We want the lattice parameter a of BaGe5 (Imma) to come to 4.8584 Å, within 0.0040 Å, by changing the share of Ge replaced by As. Calculations with PBEsol in GPAW show when it does. Keep in mind that runs can be done at 0, 3.33, 5 and 10 % and nowhere in between.

The first run, at 3.33 %, gives 4.8848 Å. Too high. To learn which way to move, we run a second time at 0 % and get 4.8589 Å. This meets the target within the tolerance, and the search ends.